Question: which of 13 crystals that contain nitrogen has a density of 3.2 g/cm³, within 0.4 g/cm³? The density is calculated with PBE in VASP, one candidate at a time.

The table lists the mean atomic mass of all candidates, known beforehand.

```
candidate  structure  mean atomic mass (u)
Ga3InN4        Pm-3m                  47.5
Sc2AlN2       P6/mmm                  29.0
Mg3Sn2N2        Cmmm                  48.3
Nb5N           P-6m2                  79.8
Al3N             R3m                  23.7
HfB3N            R32                  45.0
TiW2N3         P-62m                  76.3
La6N           P-3m1                 121.1
Ga4P3N         I-42m                  48.2
Ti2BN3        P6/mmm                  24.8
GaAlN2          R-3m                  31.2
La3N2          Pm-3m                  88.9
HfN             Amm2                  96.2
```

In earlier data on crystals that contain nitrogen, candidates whose mean atomic mass is higher mostly also have a density that is higher. The next pick relies on this.

1. Starting with La6N gives a density of 6.1 g/cm³.
2. Too high, so the search moves to a lower mean atomic mass. HfN has 96.2 u and gives 13.3 g/cm³.
3. For HfN, the value moved the wrong way. The mean atomic mass is not the only factor. The search goes on. Being too high, the result calls for a lower mean atomic mass. Al3N, with 23.7 u, gives 2.3 g/cm³.
4. By a straight line through the two latest results, the target lies near a mean atomic mass of 29.6 u. Sc2AlN2 is closest among the rest, at 29.0 u, and gives 2.9 g/cm³.

That matches 3.2 g/cm³. Search done after four runs.